Task: find the biaxial strain in the (010) plane at which the strain normal to the plane of ScGaO3 (C2/m) reaches -1.312 %, within 0.100 %. Calculations with PBE in VASP answer this. Runs are possible only at -2.4, -1.2, +1.2 and +2.4 %.

A first calculation at -2.4 % yields 1.545 %. The current value is too high, and a crystal that is stretched in a plane usually gets thinner across it. The search therefore moves to +1.2 %. The result there is -0.673 %. A straight line through the last two runs reaches the target near +2.2 %. The nearest available setting, +2.4 %, gives -1.281 %. The search ends at +2.4 %: -1.281 % meets -1.312 %, after three runs.